So, for Mg3B2S6 (Pnnm): which share of B replaced by Al brings its band gap to 3.4 eV, to within 0.1 eV? We'll work it out with PBE+D3(BJ), using CP2K. The geometries come from an earlier relaxation with PBE. The runs are limited to 0, 50, 75 and 100 %, with nothing in between.

The first run, at 0 %, gives 1.8 eV. Too low on the first try, and that was at the end of the range, so there is nothing further in that direction. We go to 50 %, which comes out at 2.5 eV. Good direction, so we keep going to 100 %, which gives 3.4 eV. So 100 % is the answer, with 3.4 eV. That took three runs.